Screening crystals of three elements for a chosen minimum direct gap

Let's find a crystal among 9 crystals of three elements whose minimum direct gap is 2.5 eV, within 0.1 eV. We run CP2K with optB88-vdW on one candidate at a time. One thing to keep in mind is that the structures were relaxed with r2SCAN+D3(BJ) before these calculations were done.

The mean atomic mass is known for each crystal on the list:

| candidate | mean atomic mass (u) |
|---|---|
| MgSnO2 (P2_1/m) | 43.8 |
| WAsBr (P6_3mc) | 112.9 |
| W2TeSe3 (P3m1) | 122.0 |
| In2SeS (P6_3mc) | 85.2 |
| In2TeSe (Cm) | 109.1 |
| Zr2HfS6 (P-3m1) | 61.5 |
| MoSeS (P-6m2) | 69.0 |
| W2Se3S (Pmc2_1) | 106.1 |
| Bi3SbTe6 (Pm) | 151.4 |

Earlier results give a useful rule for crystals of three elements: where the mean atomic mass is higher, the minimum direct gap is mostly smaller. We let this guide the choice.

We begin with W2TeSe3. The calculation gives 1.1 eV. As the result falls short of the target, MgSnO2, with a lower mean atomic mass of 43.8 u, is calculated next and gives 2.4 eV. This result is close enough to 2.5 eV, which makes it the crystal we were after.